The aim is to find the biaxial strain in the (001) plane at which Cs4As3Cl3 (Cm) attains a volume per atom of 42.3 Å³, to within 0.1 Å³. Calculations with r2SCAN in VASP provide the answer. We restrict the runs to -2, -1, 0, +1 and +2 %, and no intermediate settings are computed.

A first run at −2 % returns 41.2 Å³.

The current result is too low, and stretching a crystal usually gives it more volume. The next run therefore uses 0 % and yields 42.3 Å³. This meets the target of 42.3 Å³ within the tolerance, so no further runs are needed.